### Selecting from crystals of four elements by mean nearest-neighbour distance

Which of the 11 crystals of four elements reaches a mean nearest-neighbour distance of 2.15 Å, within 0.03 Å, follows from calculations with SevenNet-0 in SevenNet 0.13.0, run for one candidate at a time. The table below gives the known mean atomic mass for all candidates.

```
candidate    structure  mean atomic mass (u)
Na2CuC2O6       P2_1/c                 20.87
MgTi2Se2S2        C2/m                 48.87
CdSn2Pb3S6        Cmmm                 96.98
Si4Ge6SnPb          Cm                 72.84
ZrHfPt6B          P4mm                161.22
Al4BSb2As3        Imm2                 58.70
AlInCd2O5     P6_3/mmc                 49.62
Ca2TiNbO6       P4/mmm                 31.69
Ge4SN4O             Cm                 39.46
La2Ti3AuSi4      P-4m2                 73.07
Ca2Eu2As2O        Cmm2                 78.56
```

The search relies on a trend from earlier results for crystals of four elements: where the mean atomic mass is higher, the mean nearest-neighbour distance is mostly larger as well.

The first result, for CdSn2Pb3S6, is 2.82 Å. The value is too high, so Ca2TiNbO6, with a lower mean atomic mass of 31.69 u, comes next and gives 2.14 Å. This crystal meets the target of 2.15 Å, so no further candidate follows.